Worked example: finding the strain along [0001] under uniaxial stress at which ScAlGaInO6 (R3) reaches a chosen mean nearest-neighbour distance

We want the strain along [0001] under uniaxial stress that brings the mean nearest-neighbour distance of ScAlGaInO6 (R3) to 1.967 Å, with a tolerance of 0.001 Å. To find it, we run calculations with SevenNet-0+D3(BJ) in SevenNet at several settings. Only the settings -1.5, -0.75, 0, +0.75 and +1.5 % are open to us, so we work with these.

We start at 0 %. The result is 1.971 Å. The current value is too high, and stretching a crystal usually moves its atoms apart. Both together point to −0.75 % as the next setting. Running it gives 1.969 Å. A linear estimate from the last two runs puts the target at roughly −1.50 %. The nearest setting we can use is −1.5 %, which gives 1.967 Å. We are within the tolerance now, and the search stops.